At which biaxial strain in the (110) plane does the density of GaInCdSe4 (I-4) reach 5.59 g/cm³, within 0.02 g/cm³? I answer this question with PBEsol calculations in SIESTA. For this question, I am limited to -4.5, -3, -1.5 and 0 %.

I begin at 0 %, which gives 5.38 g/cm³. My result is too low at this point. Since stretching a crystal usually lowers its density, the next setting should be −1.5 %. It gives 5.49 g/cm³. A straight line through the last two runs reaches the target at about −2.9 %. The nearest setting available is −3 %, which gives 5.60 g/cm³. With this I have reached 5.59 g/cm³ within the tolerance, after three runs in all.